You wanted to know which of the 11 crystals of space group I4_1/amd has a formation energy of -0.826 eV/atom, within 0.050 eV/atom. Since the formation energy has to be calculated for one candidate at a time, I ran them one after another with PBEsol in VASP 6.6.1.

From earlier calculations, the mean nearest-neighbour distance of each candidate is already known, as the table below shows.

```
candidate	mean nearest-neighbour distance (Å)
InAgSe2	2.7744
As2Se	2.6278
NaBiS2	2.7992
Al2Cu	2.5761
TiSiS4	2.1799
TlAgSe2	2.7237
CrB	1.9531
CoPtSi4	2.3432
CoNiSi4	2.3017
TaAlO4	1.7807
TcO2	1.9677
```

In earlier results for crystals of space group I4_1/amd, the ones with a larger mean nearest-neighbour distance mostly have a higher formation energy too, so I picked candidates with that in mind.

For TcO2, the first one I calculated, the result was -1.300 eV/atom. This was too low, which called for a larger mean nearest-neighbour distance. I chose TiSiS4 at 2.1799 Å, and the result was -0.847 eV/atom. That makes this crystal the one being looked for, and the search stops here.